Our task is to find the biaxial strain in the (0001) plane at which WMoN2 (P3m1) has a density of 10.64 g/cm³, within 0.02 g/cm³. Calculations with PET-MAD-S 1.6, run in UPET, will answer it. The choice is restricted to -1.2, 0, +1.2 and +2.4 %, since these are the only settings at which a run can be made.

Our first calculation is made at 0 %. It gives 10.79 g/cm³. So far the value is too high. Physics gives a clear hint here: stretching a crystal usually lowers its density. Following that hint, we move to +2.4 % and obtain 10.50 g/cm³.

Drawing a straight line through the last two results, we expect the target at roughly +1.2 %. We run at +1.2 %, the closest available setting, and obtain 10.64 g/cm³. The search is finished, since this value is close enough to 10.64 g/cm³. It took three runs.